We look for a crystal among 12 crystals of space group Fd-3m whose bulk modulus is 42.85 GPa, to within 4.00 GPa. Each candidate is calculated in turn, using PET-MAD-S 1.6 in UPET 0.3.1.

Earlier calculations give the volume per atom for every candidate. The following table lists them.

```
candidate  volume per atom (Å³)
CsW2S6                   26.995
Pb2SeS                   28.130
LiCd                     18.535
In3Te4                   34.364
CaMgS2                   20.263
HfS2                     23.136
ZrNbN2                   11.480
WS2                      17.786
TiS2                     19.600
ZrHfH4                    8.994
Nb                       18.635
Al3Te4                   28.273
```

Within crystals of space group Fd-3m, the volumes per atom and bulk moduli from earlier results mostly move in opposite directions. A larger volume per atom thus points to a lower bulk modulus. This guides which candidate is tried next. The first candidate is Nb. Its bulk modulus comes out as 151.35 GPa. Too high, so we move to a larger volume per atom. The candidate is Al3Te4, at 28.273 Å³. The calculation yields 53.44 GPa. The value is above the target. The next candidate needs a larger volume per atom. In3Te4 has 34.364 Å³ and gives 39.73 GPa. The search stops at In3Te4. Its value of 39.73 GPa lies close enough to 42.85 GPa.